Take ZnCdTe2 (P-4m2). We change its share of Zn replaced by Mg until the lattice parameter c is 6.318 Å, within 0.004 Å. The calculations are PBEsol, done in GPAW. The catch is that runs exist for 0, 25, 50, 75 and 100 % and for nothing in between.

At 75 %, the first run gives 6.377 Å.

We are above the target. To learn which way to move, we run at 25 %. The result is 6.317 Å.

This meets the target 6.318 Å within the tolerance. No more runs are needed.

Between the runs, interpolation gives about 25.8 % for a value of exactly 6.318 Å.